**Finding the pressure that gives Sn2SeS3 (P3m1) a target lattice parameter a**

The task is to find the pressure that gives Sn2SeS3 (P3m1) a lattice parameter a of 3.672 Å, to within 0.005 Å. The runs use PBE+D3(BJ) in VASP. Calculations are available only at the following settings: 0, 1, 2 and 4 GPa.

We start at 0 GPa and obtain 3.710 Å.

So far the result is too high. It is known that pressure usually shortens the lattice parameters. The search therefore continues with 2 GPa and obtains 3.682 Å.

The direction was right, the step too small. A run at 4 GPa, further on, gives 3.657 Å.

No available setting reaches the tolerance. The results for 2 GPa and 4 GPa, which are neighbours, lie on either side of the target of 3.672 Å. Choosing the closer one gives 2 GPa with 3.682 Å. On a straight line between them the target lies at about 2.8 GPa.